Candidates are drawn from 9 crystals of three elements, and for each in turn the longitudinal speed of sound is calculated with PET-MAD-S 1.6 in UPET. The aim is a value of 6.7 km/s, within 0.1 km/s.

The known mean atomic masses of the candidates are as follows.

```
candidate  structure  mean atomic mass (u)
HfTiAl4        F-43m                    56
B5Sb3As8          Pm                    64
CaWS4         I4_1/a                    59
Sc7InN8         Cmmm                    34
La2MgZn       P4/mmm                    92
TaNbP2           P-6                    84
Nb2WMo          Cmmm                   116
Zn4HgS5        I-4m2                    62
Ga3In2N5          C2                    51
```

In earlier results for crystals of three elements, those with a higher mean atomic mass have mostly shown a lower longitudinal speed of sound. The search makes use of this. Starting with La2MgZn, one obtains 3.2 km/s. The value lies below the target, so Ga3In2N5, whose mean atomic mass of 51 u is lower, is calculated next, giving 6.5 km/s. The result falls short of the target. The next candidate is therefore Sc7InN8, whose mean atomic mass is lower at 34 u, and it yields 9.0 km/s. Outcome: no match found. The results gathered, taken together with the rule that steered the search, place the mean atomic mass of the wanted crystal between 34 u and 51 u. No remaining candidate has a mean atomic mass in that interval. Closest result: Ga3In2N5, with 6.5 km/s.